Finding the biaxial strain in the (111) plane that sets the minimum optical phonon frequency of C (diamond)

At which biaxial strain in the (111) plane does the minimum optical phonon frequency of C (diamond) reach 1241.2 cm⁻¹, within 3.0 cm⁻¹? Calculations with PBE in VASP answer this. Only the values -1.5, -0.75, +0.75 and +1.5 % can be sampled in the calculations.

The search begins at −1.5 %, which gives 1299.0 cm⁻¹. Run one used the outermost setting, and the value came out too high. The remaining settings are all on one side. The search moved to −0.75 %. This run gave 1294.8 cm⁻¹. Not far enough yet. Continuing in the same direction, the run at +0.75 % gives 1265.6 cm⁻¹. The last two runs, joined by a straight line, point to about +2.00 %. At +1.5 %, the nearest available setting, the result is 1240.3 cm⁻¹. This value is close enough to the target. The search is complete after four runs.